The question here is which strain along [001] under uniaxial stress brings the density of Zr3HfO8 (P-4m2) to 6.98 g/cm³, with a tolerance of 0.01 g/cm³. The runs were done with MACE-MPA-0 in MACE 0.3.16. Runs are possible only at the following settings: -2.4, -1.6, -0.8 and 0 %.

The first run, at -2.4 %, gives 7.02 g/cm³. So far the result is too high, and stretching a crystal usually lowers its density. That points to -1.6 % as the next setting. It gives 6.98 g/cm³. This meets the target of 6.98 g/cm³ within the tolerance, so no further runs are needed. In total the search took two runs.